**A target Fermi velocity among crystals of three elements**

Here's a search through 10 crystals of three elements for a Fermi velocity of 7.1 ×10⁵ m/s (tolerance 0.2 ×10⁵ m/s). Each Fermi velocity is a PBEsol calculation in GPAW 26.7.0, done one candidate at a time.

Here is the mean nearest-neighbour distance for each candidate, taken from earlier calculations:

<table>
<tr><th>candidate</th><th>structure</th><th>mean nearest-neighbour distance (Å)</th></tr>
<tr><td>Au2AsCl</td><td>R3m</td><td>2.411</td></tr>
<tr><td>Zn2CdAg</td><td>Heusler</td><td>2.750</td></tr>
<tr><td>Ni2GeP</td><td>P-6m2</td><td>2.341</td></tr>
<tr><td>NbMoN</td><td>P3m1</td><td>2.110</td></tr>
<tr><td>FeCo2Ni</td><td>P-6m2</td><td>2.455</td></tr>
<tr><td>TaCu2Rh</td><td>P4/mmm</td><td>2.632</td></tr>
<tr><td>LiTiS2</td><td>P-3m1</td><td>2.469</td></tr>
<tr><td>VMnC2</td><td>Amm2</td><td>1.804</td></tr>
<tr><td>AgPd2Ge</td><td>Heusler</td><td>2.696</td></tr>
<tr><td>SrZrBi2</td><td>R-3m</td><td>3.073</td></tr>
</table>

For crystals of three elements, earlier results suggest that those with a larger mean nearest-neighbour distance mostly have a higher Fermi velocity too. That helps narrow down which candidate to try.

1. FeCo2Ni comes first, at 2.5 ×10⁵ m/s.
2. Too low. Moving to a larger mean nearest-neighbour distance, the next candidate is Zn2CdAg (2.750 Å), which gives 15.8 ×10⁵ m/s.
3. The linear estimate from the last two results is a mean nearest-neighbour distance of about 2.557 Å. TaCu2Rh comes closest among those left, with 2.632 Å, and gives 2.9 ×10⁵ m/s.
4. A straight-line fit to the last two points suggests a mean nearest-neighbour distance of about 2.670 Å. That makes AgPd2Ge (2.696 Å) the best remaining pick, and it comes out at 7.0 ×10⁵ m/s.

It's within the tolerance, so this is the one. Total: four runs.